The task is to find, among 11 crystals of three elements, one with a longitudinal speed of sound of 3.2 km/s within 0.2 km/s. Candidates are calculated one by one with PET-MAD-S 1.6 in UPET 0.3.1. The mean atomic mass of the candidates, known in advance, is listed below.

```
candidate  structure  mean atomic mass (u)
K5Br2Cl3        C2/m                    46
MgGeN2          P3m1                    31
Ga2BN3            R3                    32
MgCd4Te5         R3m                   111
In4SbP3        P-43m                    84
Si6Ge7Sn         R3m                    57
Na6BiP         P-6m2                    47
Sc3AlN4         R-3m                    27
TiMoGe2         P4mm                    72
TiNbSi2         R-3m                    49
Zr2GaSb3       P-4m2                   103
```

For crystals of three elements, earlier results link a higher mean atomic mass to a lower longitudinal speed of sound in most cases. The choice of the next candidate follows this trend.

1. Starting with In4SbP3, the result is 4.3 km/s.
2. The result is too high. A crystal with a higher mean atomic mass follows, Zr2GaSb3 at 103 u, and gives 4.5 km/s.
3. Against the rule of thumb, Zr2GaSb3 moved the result away from the target. The mean atomic mass alone does not decide the outcome. To lower the result, a crystal with a higher mean atomic mass is taken: MgCd4Te5 (111 u). Its result is 3.1 km/s.

The result lies within the tolerance, so this crystal is the one sought. The search took three runs.